### Finding the biaxial strain in the (10-10) plane that gives Al11InO17 (P6_3/mmc) a desired density

The question here is at which biaxial strain in the (10-10) plane the density of Al11InO17 (P6_3/mmc) reaches 3.640 g/cm³, within 0.007 g/cm³. Calculations with PBEsol in the unnamed plane-wave code are used to answer it. Calculations are available only at the following settings: -1, 0, +1 and +2 %.

The search opens with a run at +2 %, which gives 3.539 g/cm³. With the result too low, we can rely on a simple physical fact: stretching a crystal usually lowers its density. The setting that this suggests next is 0 %, and it gives 3.639 g/cm³. That is close enough to the target of 3.640 g/cm³, and the search stops.